### What biaxial strain in the (001) plane brings the mean nearest-neighbour distance of BaSrCd4Si4 (Cm) to a target value

The question is at which biaxial strain in the (001) plane the mean nearest-neighbour distance of BaSrCd4Si4 (Cm) reaches 2.7541 Å, within 0.0010 Å. I answered it with calculations using PBEsol in Quantum ESPRESSO 7.5. As for the grid, it covers 0, +1, +2 and +3 % and nothing in between, since no other settings could be run.

I began at 0 % and got 2.7359 Å. Here the physics helps: stretching a crystal usually moves its atoms apart. With the current value too low, the search moves to +2 %, giving 2.7542 Å. With that, the target is met within tolerance and no further runs are needed.